The volume per atom of YAlSe3 (R32) should come to 23.69 Å³, give or take 0.04 Å³. We vary the biaxial strain in the (0001) plane and compute the volume per atom with PBEsol in VASP. We can only run the calculations at -3, -2, -1 and 0 %.

A first calculation at -1 % returns 23.95 Å³. Because stretching a crystal usually gives it more volume, a result that is too high calls for a move toward -3 %. That run gives 23.47 Å³.

From the last two runs, a straight line hits the target at roughly -2.1 %. At -2 %, the closest setting, the result is 23.71 Å³. That is close enough to 23.69 Å³. The search stops after three runs.